**Finding a crystal with the required formation energy among crystals that contain aluminium**

Problem: which of the 10 crystals that contain aluminium has a formation energy of -0.41 eV/atom, to within 0.03 eV/atom? The formation energy is calculated with PBE in Quantum ESPRESSO, one candidate at a time.

Known values of mean atomic mass for the candidates:

<table>
<tr><th>candidate</th><th>mean atomic mass (u)</th></tr>
<tr><td>Al2Ga3Sb3N2 (R3m)</td><td>65.6</td></tr>
<tr><td>AlGa5In2O12 (P1)</td><td>39.9</td></tr>
<tr><td>Al6GaSbAs6 (R3m)</td><td>57.4</td></tr>
<tr><td>AlIn4N5 (R3m)</td><td>55.6</td></tr>
<tr><td>AlInB2N4 (Pm)</td><td>27.4</td></tr>
<tr><td>ScAl2Ga2N5 (P1)</td><td>30.8</td></tr>
<tr><td>Al4NiPtIr2 (Pm)</td><td>93.3</td></tr>
<tr><td>Al5SbAs3P (R3m)</td><td>51.2</td></tr>
<tr><td>YHfNbAl (Pmm2)</td><td>96.8</td></tr>
<tr><td>Ta3Al5 (Pmmm)</td><td>84.7</td></tr>
</table>

Among crystals that contain aluminium, a higher mean atomic mass has mostly gone with a higher formation energy in earlier results, and we use this to choose.

First, AlGa5In2O12: -1.88 eV/atom. Since the value falls short of the target, we choose a higher mean atomic mass: YHfNbAl (96.8 u), which gives 0.00 eV/atom. The linear estimate for the mean atomic mass is about 84.4 u. The nearest candidate left is Ta3Al5 (84.7 u), giving -0.22 eV/atom. Too high, so Al2Ga3Sb3N2 is tried next, with its lower mean atomic mass of 65.6 u. Result: 0.03 eV/atom. The result for Al2Ga3Sb3N2 moved away from the target, against the rule of thumb, so the mean atomic mass is not all that counts. The search continues. Since the value exceeds the target, we choose a lower mean atomic mass: Al5SbAs3P (51.2 u), which gives -0.42 eV/atom. This is the crystal we were looking for, so the search ends here.